# Search over number of layers for the target minimum direct gap of MoSe2 (P6_3/mmc)

At what number of layers does the minimum direct gap of MoSe2 (P6_3/mmc) reach 1.57 eV, within 0.01 eV? Calculations with LDA in CP2K were used to find out. Bear in mind that we can only look at 1, 2, 3 and 5 layers, since those are the settings for which runs can be done here.

Starting from 5 layers, the first result is 1.53 eV. The first run sat at one end of the available settings and its value came out too low. That leaves only the settings on one side, so the next run uses 2 layers, which gives 1.57 eV. That is close enough to the target of 1.57 eV, and the search ends.